# Determination of the strain along [11-20] under uniaxial stress at which Ga2In2Se3S (P3m1) attains a target mean nearest-neighbour distance

To locate the strain along [11-20] under uniaxial stress giving a mean nearest-neighbour distance of 2.524 Å (within 0.001 Å) for Ga2In2Se3S (P3m1), a series of PBE+D3(BJ) calculations was run in the unnamed plane-wave code. The grid of settings comprised -3, -2, -1 and 0 % only.

Starting at 0 %, we obtained 2.541 Å.

The run so far had given a value that was too high. The next setting, -2 %, was taken on the side indicated because stretching a crystal usually moves its atoms apart. It yielded 2.530 Å.

A linear estimate from the last two runs placed the target near -3.1 %, so the next run was made at -3 %, the closest available setting. It gave 2.524 Å.

The value was within the tolerance, and the search was complete after three runs.